This search covers 16 films that contain cadmium. The aim is a work function of 3.2 eV, with a tolerance of 0.1 eV, and the work function is computed with PBE in the unnamed code for one candidate at a time. Previous calculations supply the mean nearest-neighbour distance of each candidate. They are summarised in the following table.

```json
[
  {"candidate": "MgZn2CdO4(010)", "crystal structure": "Amm2", "film": "12.0 Å", "mean nearest-neighbour distance (Å)": 1.9600},
  {"candidate": "CdCoCu4O6(100)", "crystal structure": "–", "film": "8 Å, Cd at the surface", "mean nearest-neighbour distance (Å)": 1.9255},
  {"candidate": "Cd2TeSe(110)", "crystal structure": "–", "film": "8 Å, Te at the surface", "mean nearest-neighbour distance (Å)": 2.8117},
  {"candidate": "Hf4CdPd(100)", "crystal structure": "C2/m", "film": "11.8 Å", "mean nearest-neighbour distance (Å)": 2.9351},
  {"candidate": "Na2CdPb(110)", "crystal structure": "F-43m", "film": "8.0 Å", "mean nearest-neighbour distance (Å)": 3.1704},
  {"candidate": "CdSe(110)", "crystal structure": "–", "film": "8 Å, Se at the surface", "mean nearest-neighbour distance (Å)": 2.6892},
  {"candidate": "Hf4CdPt(100)", "crystal structure": "C2/m", "film": "5.8 Å", "mean nearest-neighbour distance (Å)": 2.8724},
  {"candidate": "Ba4CdHgSn2(10-10)", "crystal structure": "R-3m", "film": "6.9 Å", "mean nearest-neighbour distance (Å)": 3.4512},
  {"candidate": "Hf3TaCdPt(100)", "crystal structure": "–", "film": "12 Å, Ta at the surface", "mean nearest-neighbour distance (Å)": 2.7859},
  {"candidate": "MgCdO2(10-10)", "crystal structure": "R-3m", "film": "4.5 Å", "mean nearest-neighbour distance (Å)": 2.0180},
  {"candidate": "SrZn2CdO4(110)", "crystal structure": "–", "film": "9 Å, Sr at the surface", "mean nearest-neighbour distance (Å)": 2.1751},
  {"candidate": "Mg2ZnCdO4(010)", "crystal structure": "Amm2", "film": "4.0 Å", "mean nearest-neighbour distance (Å)": 1.9423},
  {"candidate": "Mg2CdO3(10-10)", "crystal structure": "P-3m1", "film": "10.8 Å", "mean nearest-neighbour distance (Å)": 2.0432},
  {"candidate": "ZrHf3CdPt(100)", "crystal structure": "–", "film": "12 Å, Zr at the surface", "mean nearest-neighbour distance (Å)": 2.8767},
  {"candidate": "ZnCdO2(110)", "crystal structure": "P4/mmm", "film": "4.6 Å", "mean nearest-neighbour distance (Å)": 2.1627},
  {"candidate": "MgIn3Cd2(10-10)", "crystal structure": "–", "film": "10 Å, Cd at the surface", "mean nearest-neighbour distance (Å)": 3.0763}
]
```

A useful guide comes from earlier results for films that contain cadmium: where the mean nearest-neighbour distance is larger, the work function is mostly smaller.

For the first candidate, MgCdO2(10-10), the result is 4.7 eV. The target lies lower, so we went to a crystal with a larger mean nearest-neighbour distance: Hf4CdPd(100), at 2.9351 Å, which gives 3.9 eV. The result is above the target, which points to a crystal with a larger mean nearest-neighbour distance. Next is Ba4CdHgSn2(10-10) (3.4512 Å), giving 2.7 eV. Drawing a straight line through the last two results, we expect the target at a mean nearest-neighbour distance of roughly 3.2362 Å. Na2CdPb(110), with 3.1704 Å, is the nearest remaining candidate and gives 3.2 eV. The result lies close enough to 3.2 eV, which makes this crystal the one we wanted. The search ended after four runs.